Tuning the minimum direct gap of LiNbO3 (R-3c) by biaxial strain in the (0001) plane

Task: find the biaxial strain in the (0001) plane at which LiNbO3 (R-3c) has a minimum direct gap of 2.78 eV ± 0.01 eV, using PBEsol in GPAW. Relaxation of the structures had been done earlier, with LDA. Calculations are limited to the settings -3, -1.5, 0, +1.5 and +3 %.

We start at +3 % and obtain 2.55 eV. With the starting setting at one end of the range giving too low a value, all remaining candidates lie on one side. Running +1.5 % gives 2.62 eV. A linear estimate based on the last two runs gives about -1.9 %. The closest setting available is -1.5 %, with 2.73 eV. The linear estimate from the last two runs is about -2.9 %, so the next run is at -3 %, the closest available setting: 2.78 eV. The result is close enough to 2.78 eV, and the search ends here.